Which of 13 crystals of space group P-62m has a minimum direct gap of 1.855 eV, within 0.090 eV? To answer this, the minimum direct gap was calculated one candidate at a time using r2SCAN in VASP 6.6.1. The mean nearest-neighbour distance of each candidate is already known from earlier calculations and is listed in the table below.

\begin{tabular}{lr}
\hline
candidate & mean nearest-neighbour distance (Å) \\
\hline
NaCaP & 2.902 \\
Zn2SnF6 & 2.087 \\
KS & 2.655 \\
Sr2H3NO6 & 1.341 \\
Mg4PCl5 & 2.492 \\
RbO & 2.156 \\
Y3CCl5 & 2.692 \\
Rb5NaSe3 & 3.163 \\
K5CuS3 & 2.775 \\
K5NaS3 & 2.959 \\
CaLiP & 2.763 \\
K5NaSe3 & 3.074 \\
Ca2PH3O6 & 1.398 \\
\hline
\end{tabular}

For crystals of space group P-62m, earlier results indicate that a larger mean nearest-neighbour distance usually goes together with a smaller minimum direct gap. This helped in deciding which candidate to try. The first calculation was done for Ca2PH3O6, and the result is 2.003 eV. As this is too high, a crystal with a larger mean nearest-neighbour distance was needed, so Zn2SnF6 (mean nearest-neighbour distance of 2.087 Å) came next and gave 3.759 eV. This does not fit the rule of thumb, since the result for Zn2SnF6 is further from the target, which means that more than the mean nearest-neighbour distance is involved, and the search continues. Because the last result is too high, Rb5NaSe3 was taken next, as its mean nearest-neighbour distance of 3.163 Å is larger, and the calculation gives 1.519 eV. According to a straight line through the last two results, a mean nearest-neighbour distance of about 3.002 Å should meet the target. The closest of the remaining crystals is K5NaS3, with 2.959 Å, which gives 1.888 eV. This value is sufficiently close to the target, so this crystal is the one the search was aiming for.